### Finding the pressure that gives Ge2CO6 (C222) a chosen lattice parameter a

For Ge2CO6 (C222), the question is which pressure gives a lattice parameter a of 4.9694 Å within 0.0100 Å. It is answered with PBE calculations, run in CP2K 2026.2. Only the settings 0, 2.5, 5 and 7.5 GPa are available for runs.

The result of the first run, at 0 GPa, is 5.0578 Å. Here the value is too high, and pressure usually shortens the lattice parameters. This points to 5 GPa as the next setting, which yields 4.8727 Å.

A straight line through the last two runs reaches the target at about 2.4 GPa. The nearest available setting is 2.5 GPa, which gives 4.9715 Å. The result lies within the tolerance, and the search stops here.